This report covers a search among 14 crystals that contain chromium for a net spin moment per atom of 0.853 μB within 0.030 μB. Each candidate is calculated separately with LAK in VASP 6.6.1. Earlier calculations give the following values of volume per atom for the candidates.

```
candidate,structure,volume per atom (Å³)
TiCrSiC3,P3m1,11.91
K2CrF6,Fm-3m,14.35
CaY2CrO6,R-3,12.98
Rb2CrF6,Fm-3m,16.37
HfNbCr2N2,P4mm,11.86
Ta2CrN3,P-62m,11.14
HfTi4CrN6,P3m1,10.06
Cr2HgS4,spinel,20.42
TiCrCN,Cm,9.71
CrSO6,P4/mmm,10.94
RbKCrF6,F-43m,15.45
CrN,I4/mmm,9.31
MgCr2S4,spinel,19.35
TiCrCN,P4/mmm,9.83
```

In earlier results for crystals that contain chromium, volumes per atom and net spin moments per atom mostly moved in the same direction: a larger volume per atom, a larger net spin moment per atom. This trend guides the selection here.

1. First candidate: TiCrSiC3. Calculated net spin moment per atom: 0.333 μB.
2. The result is too low. MgCr2S4, with a larger volume per atom (19.35 Å³), follows and gives 0.857 μB.

The value agrees with 0.853 μB within tolerance, which identifies this crystal as the one being searched for.